## Finding the strain along [1-100] under uniaxial stress that gives WMoTe2S2 (P3m1) its desired volume per atom

The aim here is to find the strain along [1-100] under uniaxial stress at which WMoTe2S2 (P3m1) attains a volume per atom of 21.261 Å³, to within 0.020 Å³. The answer comes from calculations with rev-vdW-DF2, run in VASP. Calculations are available only at the following settings: -1.6, -0.8, 0, +0.8 and +1.6 %.

At 0 %, the starting point, the calculation returns 21.484 Å³.

It is well established that stretching a crystal usually gives it more volume. As the current result was too high, the setting -1.6 % was the sensible next choice, and it returned 21.274 Å³. The search is complete after two runs: at -1.6 % the value is 21.274 Å³, within the tolerance.